For Mg2SnO4 (spinel), the electronic permittivity depends on the pressure. This search finds the pressure that gives an electronic permittivity of 3.868, within 0.005. The calculations are done with PBEsol in VASP. The available settings are limited to 0, 2.5, 5 and 10 GPa.

The search starts at 10 GPa. The result is 3.760. With 2.5 GPa, the second run gives 3.836. It is chosen because the first run, made at the end of the range, gave a value that is too low. Only one side of the range was left to search. The last two results define a straight line. This line meets the target at about -0.7 GPa. The next run uses the nearest setting, 0 GPa, and gives 3.867. This value lies within the tolerance. The search is complete after three runs.